We want the band gap of YScGaN3 (P3m1) to be 1.324 eV, give or take 0.010 eV. The setting we change is the biaxial strain in the (0001) plane. Each run is a G0W0@PBE calculation in VASP 6.6.1. We did not relax the structures with the same method. That step was done with PBEsol. Only a fixed set of settings can be run: -3.6, -2.4, -1.2 and 0 %.

At 0 %, the first run gives 1.533 eV.

The first run sat at one end of the settings, and the value was too high. There is nowhere to go but the other way. So the next run uses -2.4 %, which gives 1.400 eV.

Using a straight line through the last two runs, we expect the target near -3.8 %. The closest setting is -3.6 %, and it gives 1.322 eV.

That is within the tolerance, so the search stops here.